The search concerns 11 crystals that contain fluorine. The aim is to find one with a volume per atom of 36.81 Å³ ± 0.30 Å³, calculating the candidates one at a time with PBE in GPAW.

The mean atomic mass of each candidate is already known and is listed below.

| candidate | mean atomic mass (u) |
|---|---|
| In2H2ClF3 (Fmmm) | 40.51 |
| SnAsF (half-Heusler) | 70.88 |
| Ba3CaCl4F4 (I4mm) | 55.82 |
| KMnF3 (cubic perovskite) | 30.21 |
| RbVF3 (cubic perovskite) | 38.68 |
| SrHF (half-Heusler) | 35.88 |
| KCdF3 (cubic perovskite) | 41.70 |
| CsCdF3 (cubic perovskite) | 60.46 |
| CsRb3Br2F2 (I4/mmm) | 73.39 |
| RbF (rock salt) | 52.23 |
| AlTlF4 (I4/mcm) | 51.23 |

Among crystals that contain fluorine, a higher mean atomic mass has mostly gone with a larger volume per atom in earlier results. The choice of candidates follows this.

The first candidate is CsCdF3. Its volume per atom comes out as 18.81 Å³. A value below the target calls for a higher mean atomic mass. The choice is CsRb3Br2F2, whose mean atomic mass is 73.39 u, and its result is 36.83 Å³. The search is complete. This crystal is the one that was looked for.